# Target maximum zone-centre phonon frequency without LO shift within crystals of space group R3 that contain silicon

Goal: find which of 8 crystals of space group R3 that contain silicon has a maximum zone-centre phonon frequency without LO shift of 385.19 cm⁻¹, within 20.00 cm⁻¹. The maximum zone-centre phonon frequency without LO shift is calculated for one candidate at a time with PET-OMat-S in UPET.

The mean atomic mass is already known for every candidate and is listed below.

| candidate | mean atomic mass (u) |
|---|---|
| Si3Ge3N8 | 29.59 |
| Pd4SiGe3 | 83.96 |
| Mg2SiGeO6 | 24.53 |
| CrPt3Si4 | 93.70 |
| Si3Pb3N8 | 58.42 |
| Si3Sn3N8 | 39.46 |
| Al3Co4Si | 43.10 |
| Ni3IrSi4 | 60.08 |

Earlier results for crystals of space group R3 that contain silicon show that those with a higher mean atomic mass mostly have a lower maximum zone-centre phonon frequency without LO shift. This guides the choice.

A first calculation for Si3Pb3N8 gives 901.71 cm⁻¹. The value lies above the target. A higher mean atomic mass is called for, and CrPt3Si4, at 93.70 u, gives 353.55 cm⁻¹. A linear estimate from the last two results points to a mean atomic mass near 91.66 u. The closest remaining candidate is Pd4SiGe3, at 83.96 u, which gives 284.08 cm⁻¹. Contrary to the rule of thumb, Pd4SiGe3 moved away from the target, so the mean atomic mass is not all that matters. The search continues. To raise the result, the next crystal has a lower mean atomic mass: Ni3IrSi4, at 60.08 u. Its calculation gives 379.89 cm⁻¹. That matches the target of 385.19 cm⁻¹ within the tolerance. Search done after four runs.